### Adjustment of strain along [100] under uniaxial stress to reach a target uniaxial stress in SrZn2N2 (P2/m)

To establish the strain along [100] under uniaxial stress that gives SrZn2N2 (P2/m) a uniaxial stress of -1.544 GPa, within 0.100 GPa, a series of rev-vdW-DF2 calculations is run in CP2K 2026.2. Calculations are available only at -1.6, -0.8, +0.8 and +1.6 %.

Initially, a run is made at +0.8 %. It returns 0.719 GPa.

Because more stretching needs more tensile stress, a value that is too high points to -0.8 % as the next setting. This run gives -0.738 GPa.

A straight line through the two most recent results suggests the target near -1.69 %. The closest available setting is at -1.6 %, and there the value is -1.499 GPa.

This satisfies the tolerance. The search therefore ends, having required three runs in total.